Selecting single layers that contain bromine by effective electron mass

Among 10 single layers that contain bromine, the target is an effective electron mass of 0.897 mₑ to within 0.010 mₑ. Calculations use PBEsol in VASP and treat one candidate at a time.

Earlier calculations already provide the minimum direct gap for each candidate. These values are:

| candidate | minimum direct gap (eV) |
|---|---|
| CuSbBr4 | 0.556 |
| LiSbBr4 | 2.197 |
| PbIBr | 2.980 |
| PbBrF | 3.467 |
| InBr3 | 3.060 |
| Al2PBr | 1.577 |
| CdBr2 | 3.303 |
| CaHBr | 4.068 |
| BaIBr | 4.631 |
| SrIBr | 4.477 |

Earlier results show a trend for single layers that contain bromine. Those whose minimum direct gap is larger mostly have a larger effective electron mass, and this guides the selection.

The search begins with Al2PBr, which gives 0.278 mₑ.

To bring the value up, BaIBr is chosen for its larger minimum direct gap of 4.631 eV. It yields 0.894 mₑ.

This crystal meets the target of 0.897 mₑ, and the search stops here.